Which biaxial strain in the (110) plane gives LaRhGe3 (I4mm) a strain normal to the plane of 3.060 %? We accept results within 0.300 %. The calculations use GPAW with PBEsol. We can only run the calculation at -3, -1.5, +1.5 and +3 %. No other settings are available.

Our first calculation is at +3 %. It yields -2.297 %.

From physics we know that a crystal that is stretched in a plane usually gets thinner across it. The current value is too low, so we move to -1.5 %. The result is 1.369 %.

Fit a straight line to the last two points. It predicts the target at about -3.6 %. So we try -3 %, which gives 2.970 %.

This is close enough to 3.060 %. The search ends after three runs.